We ask at which share of Pd replaced by Pt the lattice parameter a of Pd (fcc) reaches 3.9136 Å within 0.0010 Å, and answer this with r2SCAN calculations in VASP 6.6.1. We compute this quantity only at 0, 25, 50, 75 and 100 %.

Starting at 75 %, we obtain a value of 3.9321 Å. A second run at 50 % gives 3.9237 Å. It is needed because the first value is too high and one run does not show which way to move. The straight line through the two most recent points crosses the target at roughly 20 %. Running at 25 %, as close as the settings allow, gives 3.9177 Å. From a linear estimate, the target lies at about 8 %. The nearest setting we can use is 0 %, and it yields 3.9140 Å. The result meets the tolerance, and no further runs are needed.